Setting the formation energy of WSe2 (single layer) by variation of share of Se replaced by S

For WSe2 (single layer), the share of Se replaced by S is varied until the formation energy comes to −0.54 eV/atom within 0.01 eV/atom. Method: PBE, program: VASP 6.6.1. The available settings are limited to 0, 25, 50, 75 and 100 %.

The search begins at 25 %, which gives −0.50 eV/atom. This is too high. The direction is not known from one run, so a second run is made at 50 %. It gives −0.57 eV/atom. The results for the neighbouring settings 25 % and 50 % enclose the target of −0.54 eV/atom, but neither lies within the tolerance, so no suitable setting was found. The nearer of the two is 50 %, which gave −0.57 eV/atom. Interpolating linearly, the target is reached at about 39 %.